### Finding a target minimum direct gap among crystals of space group P6_3mc

Which of 13 crystals of space group P6_3mc has a minimum direct gap of 2.557 eV, within 0.100 eV? We calculate the minimum direct gap with PBEsol in VASP, one candidate at a time. We know the mean nearest-neighbour distance of each candidate from earlier calculations, and the table shows these values.

```
candidate  mean nearest-neighbour distance (Å)
SiPbC2                                   1.969
Ca2SiO4                                  1.774
RbCdI3                                   3.186
Al3As2P                                  2.414
LiRuN                                    2.055
TiCO4                                    1.445
ScAlCO                                   1.950
CaAlSbO                                  2.145
AgCSN                                    1.534
SnSiO4                                   1.664
SiGe6O8                                  1.825
CdTe                                     2.811
Mg2Pd3O8                                 1.981
```

Earlier results for crystals of space group P6_3mc show that those with a larger mean nearest-neighbour distance mostly have a smaller minimum direct gap, and this guides the choice of the next candidate.

1. The search starts with Mg2Pd3O8, whose minimum direct gap comes out as 0.782 eV.
2. The result lies below the target. We therefore turn to TiCO4, whose mean nearest-neighbour distance of 1.445 Å is smaller, and obtain 3.539 eV.
3. A straight line through the last two results puts the target at a mean nearest-neighbour distance of about 1.636 Å. Among the crystals left, SnSiO4 comes nearest with 1.664 Å, and it gives 2.955 eV.
4. A linear estimate from the last two results points to a mean nearest-neighbour distance near 1.813 Å. The closest remaining candidate is SiGe6O8 (1.825 Å), which yields 2.602 eV.

The crystal thus fulfils the condition, and the search ends after four runs.